## Search among crystals with the cubic perovskite structure that contain fluorine for a target lattice parameter a

It is to be determined which of 12 crystals with the cubic perovskite structure that contain fluorine reaches a lattice parameter a of 3.637 Å, with a tolerance of 0.030 Å. The calculations are run one candidate at a time in GPAW, with LDA.

The table below gives the known mean atomic mass of every candidate.

```
candidate,mean atomic mass (u)
CaLiF3,21
RbMgF3,33
TaClF3,55
CsCdF3,60
CsHfF3,74
RbNiF3,40
CsMnF3,49
RbCuF3,41
CsTiF3,48
CsSrF3,56
KMgF3,24
CsSnF3,62
```

Among crystals with the cubic perovskite structure that contain fluorine, a higher mean atomic mass has mostly been found together with a larger lattice parameter a in earlier results. The choice of the next candidate was guided by this. RbMgF3 is calculated first, and its lattice parameter a comes out as 3.983 Å. With the result above the target, CaLiF3 is calculated next, as its mean atomic mass of 21 u is lower. This yields 3.645 Å. This crystal is therefore the one that was sought, and the search ends after two runs.